The question here is at which strain along [001] under uniaxial stress the uniaxial stress of GaIn2Sb2P (I-4m2) reaches -0.511 GPa, within 0.090 GPa. I answer it with calculations using PET-OMAD-S in UPET 0.3.1. The calculations can be set up at -2, -1, +1 and +2 %, and at no other settings.

The run at -2 % comes out at -0.872 GPa.

The value so far is too low. Since more stretching needs more tensile stress, the next run moves to -1 %, which gives -0.449 GPa.

That is close enough to the target of -0.511 GPa, and the search stops after two runs.

To reach exactly -0.511 GPa, the interpolation between runs suggests about -1.15 %.